## Searching among crystals that contain silver for a crystal with a chosen volume per atom

Which of 13 crystals that contain silver has a volume per atom of 9.76 Å³, to within 0.60 Å³? The volume per atom is calculated for one candidate after another with r2SCAN+D3(BJ) in the unnamed plane-wave code.

The mean atomic mass is already known for each candidate and is listed below.

```
candidate            structure  mean atomic mass (u)
AgCNO                       Pm                    37
LaTi2AgO6               P4/mmm                    44
TaAgO3        cubic perovskite                    67
Na2Al3AgO6                C2/m                    28
AlAgO2                    R-3m                    42
AlGaAg2O4                P-3m1                    47
Ca3Ag3As2P                 P-6                    69
BaAgBi                P6_3/mmc                   151
AgCNO                     Ama2                    37
Zn2AlAgSe2S2              Fmm2                    61
Ag2HgGeSe4               I-42m                   101
Mg2AlAgS4                I-42m                    39
ZnAg2SiS4               Pmn2_1                    55
```

In earlier results for crystals that contain silver, mean atomic mass and volume per atom mostly rise together: a higher mean atomic mass goes with a larger volume per atom. This guides the choice.

A first calculation on Mg2AlAgS4 yields 21.62 Å³. Too high. Next is Na2Al3AgO6, whose mean atomic mass of 28 u is lower, with a result of 9.71 Å³. With this result the crystal that was looked for has been found.